For ZnTe (zinc blende), the aim is to locate the biaxial strain in the (001) plane at which the minimum direct gap equals 2.18 eV within 0.01 eV. The runs below were done with G0W0@PBE in VASP 6.6.1. Before these calculations, each structure was relaxed with PBEsol. Calculations for this entry are available only at -0.8, 0, +0.8 and +1.6 %.

The opening run is made at 0 % and comes out at 2.27 eV.

That is above the target, but one run alone does not reveal the direction to take. A second run at -0.8 % yields 2.29 eV.

Moving in that direction took the value further from the target, so the next run is made at +0.8 %, in the opposite direction, and gives 2.18 eV.

This result lies within the tolerance, and the search ends.